At what share of V replaced by Ti does the net spin moment per atom of VO2 (C2/m) reach 0.26 μB, within 0.01 μB? We answer this with PBE calculations in VASP. Runs are limited to 0, 25, 50 and 75 %, and no intermediate settings are available.

The initial calculation at 0 % yields 0.33 μB.

A value that is too high at the outermost setting leaves only one direction for the search. The next run therefore used 25 %, and the value obtained was 0.25 μB.

The result is within the tolerance of the target value, so no further runs are needed.